# Hf2TiSe3S3 (single layer): biaxial strain in its plane required for a given minimum optical phonon frequency

For Hf2TiSe3S3 (single layer), the biaxial strain in its plane giving a minimum optical phonon frequency of 48.67 cm⁻¹, to within 0.50 cm⁻¹, was sought through a series of calculations with PBE in VASP. The available settings were limited to 0, +1, +2 and +3 %, and no runs were made at other values.

The run at 0 % came first and gave 51.94 cm⁻¹. The value from the first run was too high, and that run had already used a setting at the limit of the range. This left settings on one side only. The run with +1 % gave 51.43 cm⁻¹. The last step had gone the right way but not far enough, so the next run was made further on, at +2 %. It gave 48.55 cm⁻¹. With this value inside the tolerance, the search was complete after three runs.